## Exercise: the effective hole mass of CsLi3S2 (P-3m1) as a function of the share of Li replaced by Au

The task in this exercise is to find the share of Li replaced by Au that brings the effective hole mass of CsLi3S2 (P-3m1) to 1.377 mₑ, to within 0.100 mₑ, using PBE as implemented in VASP. Calculations are available only at the following settings: 0, 33.3, 66.7 and 100 %.

Starting at 100 %, the calculation yields 0.698 mₑ.

Our first choice was an extreme setting, and it produced a value that is too low. Only one side of the range is left to search. Running 33.3 % gives 1.602 mₑ.

The target lies between the results at 33.3 % and 100 %, so we try 66.7 %, which lies between them. It gives 1.050 mₑ.

The settings 33.3 % and 66.7 % are neighbours, and the target of 1.377 mₑ lies between their results, yet neither result is close enough. The nearer one is 33.3 %, with 1.602 mₑ. A straight line between the two results reaches the target at about 47 %.

The table below lists every run described above, in the order in which it was made.

| share replaced (%) | hole mass (mₑ) |
|---|---|
| 100 | 0.698 |
| 33.3 | 1.602 |
| 66.7 | 1.050 |